Using PBEsol in VASP, we look for the pressure at which NaScO2 (R-3m) reaches a density of 3.807 g/cm³, allowing a deviation of 0.010 g/cm³. The calculations can only be run at the following settings: 0, 2, 4 and 8 GPa.

We start at 0 GPa and obtain 3.570 g/cm³. Our current result is too low. We know from physics that pressure raises the density. This points to 2 GPa as the next setting, and the calculation gives 3.634 g/cm³. From a straight line through the two latest points, the target should lie near 7.4 GPa. The closest setting available, 8 GPa, yields 3.807 g/cm³. With this value inside the tolerance, the search is complete after three runs.